Here is how I found the share of In replaced by Al at which In3AsP2 (Cm) has a band gap of 0.87 eV, to within 0.06 eV. All runs were done with PBE in CP2K. I should add that I can only run the calculations at 33.3, 50, 83.3 and 100 % and at nothing in between.

My starting point was 100 %, and the result there was 1.89 eV. With the first run at the very end of the range and its value too high, there was just one direction left to go. 50 % came next and gave 1.06 eV.

Drawing a straight line through the last two results puts the target at roughly 39 %. The closest setting I could use was 33.3 %, and there the result was 0.76 eV. The search ended without a match. The target of 0.87 eV lies between the results for the neighbouring settings 33.3 % and 50 %, but neither comes within the tolerance. 33.3 % is the closer one, giving 0.76 eV. Interpolating linearly between the two, the target would be reached at about 39 %.

Here are all the runs I just described, in the order I made them:

```
share replaced (%)  band gap (eV)
100                          1.89
50                           1.06
33.3                         0.76
```